### Which of the point defects in crystals that contain selenium meets a target change in volume per atom

Here the question is which of 12 point defects in crystals that contain selenium reaches a change in volume per atom of 3.7 %, within 0.2 %. We answer it by calculating one candidate after another with PBE+D3(BJ) in GPAW. Earlier calculations supply the distance to the site's neighbours for all candidates, and the table below lists them.

```
candidate   crystal structure                      defect  mean distance to neighbours (Å)
NbMoSeS3                 P3m1  Bi-doped, cell of 24 atoms                            3.041
TaSnSe4                  P2/m  In-doped, cell of 24 atoms                            2.759
WSeS                   P6_3mc  Re-doped, cell of 24 atoms                            2.467
NbWSe4                  P-6m2  In-doped, cell of 24 atoms                            2.698
Mo4TeSe5S2               P3m1                    6.67% Cl                            2.502
NbVSe4                  P-6m2  Mo-doped, cell of 24 atoms                            2.540
MoSeS                    P3m1  In-doped, cell of 36 atoms                            2.720
Ga8Se7S                  P3m1                    14.3% As                            2.436
Hf2TeSe3                P-3m1                      25% Nb                            2.686
SnSeS                    P3m1  Bi-doped, cell of 24 atoms                            2.740
Ga4TeSe2S                 R3m  Cl-doped, cell of 32 atoms                            2.678
Se                     P3_121                    11.1% Br                            2.903
```

For point defects in crystals that contain selenium, earlier results link a larger distance to the site's neighbours to a larger change in volume per atom in most cases, and the search relies on this link.

A calculation for Cl-doped Ga4TeSe2S, the first candidate, yields 0.9 %.

Since the value is too low, the search moves to Se with 11.1% Br, whose distance to the site's neighbours is larger at 2.903 Å. Its result is 3.8 %.

This crystal fits the target of 3.7 %, and the search concludes after two runs in total.